PBE calculations in the unnamed plane-wave code, one candidate at a time, are used to find which of 9 crystals of space group R-3m reaches a volume per atom of 18.99 Å³ within 0.50 Å³. For guidance, the mean atomic mass of each candidate is listed:

<table>
<tr><th>candidate</th><th>mean atomic mass (u)</th></tr>
<tr><td>W3Sn2P</td><td>136.7</td></tr>
<tr><td>SiTe4H</td><td>89.9</td></tr>
<tr><td>Ba2TeSe</td><td>120.3</td></tr>
<tr><td>Na2IF</td><td>48.0</td></tr>
<tr><td>SrO</td><td>51.8</td></tr>
<tr><td>Mg2SO</td><td>24.2</td></tr>
<tr><td>Nb2Br</td><td>88.6</td></tr>
<tr><td>Fe2Co3</td><td>57.7</td></tr>
<tr><td>Mg2Ti2O3</td><td>27.5</td></tr>
</table>

For crystals of space group R-3m, earlier results link a higher mean atomic mass mostly to a larger volume per atom. This guides the selection. The first candidate, Fe2Co3, gives 11.38 Å³. This is too low, so a crystal with a higher mean atomic mass follows: SiTe4H (89.9 u), giving 23.57 Å³. From a straight line through the last two points, the target lies at a mean atomic mass near 77.8 u. We calculate Nb2Br (88.6 u) and obtain 20.25 Å³. No untried candidate has a mean atomic mass between 57.7 u and 88.6 u, the interval implied by the results so far and by the rule guiding the search. The search therefore ends without a match. The closest result is 20.25 Å³, for Nb2Br.